## Finding the biaxial strain in the (001) plane that gives SrTiO3 (I4/mcm) a chosen density

This example asks at which biaxial strain in the (001) plane the density of SrTiO3 (I4/mcm) equals 5.03 g/cm³, to within 0.01 g/cm³. We answer it by calculations in UPET with PET-OMat-S. Calculations are available only at the following settings: -1.5, -0.75, 0, +0.75 and +1.5 %.

Our starting point is −1.5 %, which gives 5.08 g/cm³. The value so far is too high. Since stretching a crystal usually lowers its density, the next setting should lie on the side this indicates, so we try 0 %. It gives 4.98 g/cm³. A straight line through the last two runs reaches the target at about −0.75 %. The nearest available setting is −0.75 %, which gives 5.03 g/cm³. With this, the target of 5.03 g/cm³ is met within the tolerance, and the search is complete.